The question taken up next concerns Nb2Pd3Se8 (Pbam): which pressure gives it a minimum direct gap of 0.474 eV, to within 0.010 eV? It is settled by calculations with PBEsol in Quantum ESPRESSO. Calculations are available at 0, 1.5, 3 and 6 GPa and at no other settings.

Starting at 0 GPa gives a value of 0.553 eV.

The first run was placed at one end of the range of settings, and its result came out too high. Only settings on one side are left to try, so the search moves to 1.5 GPa, which gives 0.467 eV. The target of 0.474 eV is thereby met within the tolerance, after two runs in all.